### Determination of the biaxial strain in the (010) plane at which Fe3Ni3Pt2 (Pmmm) attains a target volume per atom

Calculations with PBEsol in VASP 6.6.1 were used to find the biaxial strain in the (010) plane that brings the volume per atom of Fe3Ni3Pt2 (Pmmm) to 12.09 Å³ within 0.01 Å³. The computed settings are restricted to -1, -0.5, 0, +0.5 and +1 %.

The search starts at 0 %, with a result of 12.03 Å³. It is known that stretching a crystal usually gives it more volume. As the value so far is too low, the next run used +1 % and yielded 12.14 Å³. From a straight line through the previous two runs, the target is expected at about +0.55 %. The next run was therefore made at +0.5 % and gives 12.09 Å³. This meets the target within the tolerance, so the search terminates.

Table of all runs, in order of execution:

```
strain (%),volume per atom (Å³)
0,12.03
1,12.14
0.5,12.09
```